### Al3SbPN (P3m1): volume per atom as controlled by strain along [11-20] under uniaxial stress

Target: a volume per atom of 19.26 Å³ ± 0.02 Å³ for Al3SbPN (P3m1). The setting varied is strain along [11-20] under uniaxial stress, and each run is a TPSS calculation in VASP 6.6.1. The available settings are limited to -1.5, 0, +1.5 and +3 %.

A first calculation at -1.5 % returns 19.11 Å³. It is known that stretching a crystal usually gives it more volume. As the value at this point was too low, 0 % was chosen next and returned 19.21 Å³. Moving further in the same direction, to +1.5 %, gives 19.33 Å³. Between the neighbouring settings 0 % and +1.5 % the result passes through 19.26 Å³, but no available setting lands within the tolerance. The best is 0 %, which gave 19.21 Å³. By linear interpolation the target would be reached at about +0.6 %.

The following table sets out each of these runs in turn, from first to last.

```json
[
  {"strain (%)": -1.5, "volume per atom (Å³)": 19.11},
  {"strain (%)": 0, "volume per atom (Å³)": 19.21},
  {"strain (%)": 1.5, "volume per atom (Å³)": 19.33}
]
```